Among 11 crystals of four elements, one with a mean nearest-neighbour distance of 2.15 Å ± 0.03 Å is to be found. LDA calculations in CP2K 2026.2 are made for one candidate at a time.

Already available for all candidates is the mean atomic mass, as listed below.

| candidate | structure | mean atomic mass (u) |
|---|---|---|
| ZrSnSe2S2 | P3m1 | 72 |
| Ga2In4Sb3As3 | P3m1 | 99 |
| Zn3SiGe2N6 | C2/m | 38 |
| Ga2B2AsN3 | P-6m2 | 35 |
| Ga3In5Te3Se5 | Cm | 98 |
| YSc2AlN4 | C2/m | 33 |
| Cs2Tl2Br3Cl3 | Fmm2 | 102 |
| Co3Ni3Sn4S4 | Cm | 68 |
| Y2MgNiCu | Cmmm | 65 |
| Al2SnPbO6 | R3 | 48 |
| Al4TeSe2S | R3m | 53 |

Previous calculations on crystals of four elements mostly show a larger mean nearest-neighbour distance for those with a higher mean atomic mass. The search was guided accordingly. A first calculation for Ga2In4Sb3As3 yields 2.61 Å. With the result above the target, Y2MgNiCu is calculated next, as its mean atomic mass of 65 u is lower. This yields 2.68 Å. The rule of thumb is not followed by Y2MgNiCu, whose result lies further from the target. Other factors than the mean atomic mass must play a part, and the search is continued. Since the value is too high, a lower mean atomic mass is looked for. YSc2AlN4 (33 u) is chosen and gives 2.17 Å. With this, the sought crystal is found, and no further candidates were calculated.